The volume per atom of crystals that contain zinc: locating a crystal with a wanted value

The task is to find which of 8 crystals that contain zinc has a volume per atom of 28.78 Å³, within 0.40 Å³. For this, the volume per atom of one candidate after another is calculated with PET-OMat-S, using UPET.

Each candidate has a known mean atomic mass, and these values are listed in the following table.

| candidate | structure | mean atomic mass (u) |
|---|---|---|
| ZnSiAs2 | R3m | 60.8 |
| Zn2HgTe3 | P1 | 119.0 |
| Zr3TiZnAl3 | Pm | 58.5 |
| Cu2ZnSnS4 | I-42m | 54.9 |
| CaZnSn2 | P4/mmm | 85.7 |
| Zn4TeSe2S | Aem2 | 72.4 |
| LaZnCo2Ni2 | Ama2 | 73.3 |
| Zn3CdTe3S | Pm | 90.4 |

From earlier results it is known that, for crystals that contain zinc, the volume per atom is mostly larger when the mean atomic mass is higher. This rule, which is limited to crystals that contain zinc, is followed here.

To begin with, the volume per atom of Zn4TeSe2S is calculated. It is 24.12 Å³. The value is too low. The next candidate is therefore Zn3CdTe3S, whose mean atomic mass of 90.4 u is higher, and 28.58 Å³ is found for it. Since the result is close enough to the target, 28.78 Å³, this crystal is taken as the answer.